## Finding the pressure at which MgSc2O4 (R3m) reaches a set mean nearest-neighbour distance

Task: set the pressure so that the mean nearest-neighbour distance of MgSc2O4 (R3m) is 1.995 Å, within 0.002 Å. Method: rigid-ion Morse. Program: LAMMPS. Runs are possible only at 0, 2.5, 5 and 10 GPa.

Run 1 is at 0 GPa. It gives 2.035 Å.
Result so far: too high. From physics, pressure usually brings the atoms closer together. The search therefore continues with 2.5 GPa, which gives 2.024 Å.
The last two runs define a straight line. It meets the target near 9.1 GPa. The closest setting is 10 GPa, which gives 1.996 Å.
This lies within the tolerance. The search is complete after three runs.